Using VASP 6.6.1 with HSE06, candidates from 14 films with (11-20) faces are calculated one by one until one has an ionisation energy of 5.459 eV within 0.100 eV. Prior to these calculations, PBE was used to relax the structures.

Known values of the band gap, from earlier calculations, for each candidate:

```
candidate        crystal structure             film  band gap (eV)
Cd3TeSeS(11-20)               P3m1            6.6 Å            2.3
AlInP2(11-20)                  R3m            6.1 Å            1.3
Al2GaSb3(11-20)               P3m1            4.4 Å            1.9
ZnCdSeS(11-20)                P3m1            8.2 Å            2.8
LuF3(11-20)                  P-3m1            3.9 Å            9.6
ZnBeO2(11-20)                 P3m1            8.9 Å            4.1
Cs2O(11-20)                   R-3m            6.4 Å            1.4
CdHgTeS(11-20)                P3m1            8.9 Å            1.8
In2AsP(11-20)                  R3m            6.4 Å            1.2
SiGe5(11-20)                  P3m1  6.1 Å, H-capped            2.0
MgPbSeS(11-20)                 R3m            6.1 Å            1.4
Mg3Bi2(11-20)                P-3m1            9.4 Å            0.5
GaInSb2(11-20)                 R3m            9.1 Å            1.2
HgCdSe2(11-20)                P3m1            4.4 Å            2.5
```

Among films with (11-20) faces, earlier results show that a larger band gap mostly goes with a higher ionisation energy, and the choice follows this.

With AlInP2(11-20) as the starting point, the result is 5.891 eV. Too high. Turning to a smaller band gap, the next candidate is Mg3Bi2(11-20) (0.5 eV), which gives 4.324 eV. Below target, so the search moves to a larger band gap: In2AsP(11-20) at 1.2 eV gives 5.439 eV. This crystal is the one sought, matching 5.459 eV. The search ends after three runs.